Here we're looking for the pressure that gives Co2SO (P-6m2) a mean nearest-neighbour distance of 2.122 Å, within 0.001 Å. The calculations are done with PBEsol in Quantum ESPRESSO. We can only run it at 0, 2.5, 5 and 10 GPa, so those are the settings to pick from.

We start at 0 GPa and get 2.150 Å. So far the result is too high. The physics helps here: pressure usually brings the atoms closer together. Following that, we pick 5 GPa, which comes out at 2.136 Å. From a straight line through the last two runs, the target should be around 10.0 GPa. We run at 10 GPa, the nearest available setting, and get 2.122 Å. That lands inside the tolerance around the target of 2.122 Å, so we stop.